Objective: find the biaxial strain in the (0001) plane at which the minimum direct gap of SiO2 (P3_121) reaches 6.51 eV, within 0.01 eV. Method: LAK calculations in VASP. The crystal structures were relaxed beforehand with a different method, PBE. Only the settings -1.5, -0.75, 0, +0.75 and +1.5 % can be run.

Run 1 at 0 %: 6.45 eV. The result is below the target. A second run at -1.5 % is needed to see which way to go, and it gives 6.56 eV. By a linear estimate, the target lies at about -0.82 %. Running at the nearest available setting, -0.75 %, gives 6.51 eV. This satisfies the tolerance, so no further runs are needed. Total: three runs.